Which of the films that contain barium has the wanted ionisation energy

We search 11 films that contain barium for an ionisation energy of 5.68 eV, within 0.10 eV, calculating one candidate at a time with HSE06 in VASP 6.6.1. A relaxation with PBE preceded these calculations and fixed the structures. Earlier calculations give the band gap of each candidate:

```
candidate        crystal structure                     film  band gap (eV)
BaTe(110)                rock salt                    7.5 Å            1.6
BaSrMg4N4(110)                   –  11 Å, Sr at the surface            0.5
BaCd2TeC(11-20)               P3m1                    8.8 Å            1.2
BaS(110)                 rock salt                    9.1 Å            3.1
Ba3Zn2As4(010)                C2/m                    9.0 Å            0.5
Ba2LaNbO6(010)                C2/m                   12.3 Å            3.6
Ba2TiO4(001)                I4/mmm                   20.2 Å            3.2
BaZrS3(100)                   Pnma                   10.8 Å            1.8
BaCaMg4N4(110)                   –  11 Å, Ca at the surface            0.6
BaHCl(100)                  P4/nmm                    8.8 Å            4.7
Ba2Te3(110)                 I4_1md                    4.7 Å            2.0
```

For films that contain barium, previous calculations show a trend: the band gap and the ionisation energy mostly rise together. A larger band gap therefore suggests a higher ionisation energy.

First comes Ba3Zn2As4(010), whose ionisation energy is 3.24 eV. This is too low, so a crystal with a larger band gap is next: Ba2TiO4(001), with 3.2 eV. It gives 4.14 eV. The last value is too low. A larger band gap points to BaHCl(100), at 4.7 eV, which gives 5.73 eV. The search stops here, since this crystal meets the requirement. It took three runs.